The aim here is to find the share of Cd replaced by Mg at which CdO (zinc blende) has a mean nearest-neighbour distance of 2.0826 Å to within 0.0100 Å. We address this with SevenNet-l3i5+D3(BJ) in SevenNet. Runs are available at 0, 25, 50, 75 and 100 % and at no other settings.

Beginning at 100 %, we find 1.9826 Å. Because the first run was already at a limit of the range and came out too low, the remaining choices all fall on one side. 50 % was next in line and produced 2.0470 Å. Following a straight line through the two most recent runs, we expect the target around 22 %. At 25 %, the nearest available setting, we obtain 2.0762 Å. This meets the target of 2.0826 Å within the tolerance, which concludes the search.